Finding a crystal with a target energy above the bulk among sheets that contain cadmium

Suppose we need a crystal with an energy above the bulk of 0.325 J/m², within 0.008 J/m², and we have 9 sheets that contain cadmium to choose from. The energy above the bulk is calculated with SevenNet-0+D3(BJ) in SevenNet 0.13.0, one candidate at a time. The mean nearest-neighbour distance of each candidate is already known from earlier calculations, and the table below lists it.

| candidate | form | mean nearest-neighbour distance (Å) |
|---|---|---|
| CdGeBr6 | single layer | 2.56 |
| In2Cd2O5 | 2 layers | 2.25 |
| CdPSe3 | single layer | 2.33 |
| Cd2PCl | 3 layers | 2.54 |
| CdI2 | 3 layers | 3.00 |
| CdCl2 | 2 layers | 2.66 |
| ZnCdBr4 | 2 layers | 2.67 |
| CdI2O6 | 2 layers | 1.91 |
| ZnCdP2S6 | 2 layers | 2.15 |

Earlier results for sheets that contain cadmium show that those with a larger mean nearest-neighbour distance mostly have a lower energy above the bulk, and we can use this to guide our choice.

Our first choice is CdCl2. Its energy above the bulk turns out to be 0.184 J/m².

This is too low, so we next try a crystal with a smaller mean nearest-neighbour distance: Cd2PCl, whose mean nearest-neighbour distance is 2.54 Å. It gives 0.247 J/m².

Estimate by straight line: mean nearest-neighbour distance ≈ 2.39 Å. Next CdPSe3 (2.33 Å): 0.323 J/m².

So this is the crystal we were looking for, with a result close enough to 0.325 J/m². The search took three runs.